Calculations with PET-MAD-S 1.6+D3(BJ) in UPET 0.3.1 are used to find the share of As replaced by P at which the mean nearest-neighbour distance of AlGa3In2As6 (C2) is 2.3936 Å, within 0.0040 Å. Only the settings 0, 16.7, 50, 83.3 and 100 % are accessible to the calculations.

Starting at 100 %, the calculation returns 2.3847 Å. The search began at an extreme of the available settings. The value obtained there was too low, which leaves only settings on one side. Of these, 83.3 % is taken next and gives 2.3935 Å. Since this is within the tolerance, the search terminates here, having required two runs.